Screening of crystals that contain selenium for a target minimum direct gap

Among 14 crystals that contain selenium, the one with a minimum direct gap of 1.389 eV, within 0.050 eV, is sought. The minimum direct gap is calculated for one candidate at a time with r2SCAN+D3(BJ)-ATM in the unnamed plane-wave code. The crystal structures were relaxed beforehand with PBE+D3(BJ). For all candidates, the mean atomic mass is available beforehand. The values are listed below.

\begin{tabular}{lrr}
\hline
candidate & structure & mean atomic mass (u) \\
\hline
HfPt2Se6 & C2/m & 115.8 \\
Sb2Se3 & Pnma & 96.1 \\
GaTlSeS & P3m1 & 96.3 \\
InSbTeSe2 & R3m & 104.4 \\
Ga8Se5S3 & P3m1 & 65.6 \\
ZrSnSe4 & P-3m1 & 87.6 \\
NbSe2Br2 & C2/m & 82.1 \\
Bi3Sb3Te5Se4 & Cm & 129.7 \\
GaInSeS & P3m1 & 73.9 \\
GaInSe2 & Pm & 85.6 \\
In2SeS & Cm & 85.2 \\
Mo3Se2S4 & Cm & 63.8 \\
WMo3Se3S5 & Cm & 72.4 \\
BiSbTe2Se & C2/m & 133.0 \\
\hline
\end{tabular}

Candidates were chosen with reference to earlier results for crystals that contain selenium, which show that a higher mean atomic mass mostly goes with a smaller minimum direct gap. A first calculation is performed for GaTlSeS and yields a minimum direct gap of 0.236 eV. Since the value is too low, the search moves to a lower mean atomic mass. For Ga8Se5S3, with 65.6 u, 1.321 eV is obtained. A crystal with a lower mean atomic mass is required because the result lies below the target. Mo3Se2S4, with a mean atomic mass of 63.8 u, is calculated next and gives 1.403 eV. This is within the tolerance of the target, 1.389 eV, and this crystal is therefore identified as the one sought. The search ended after three runs.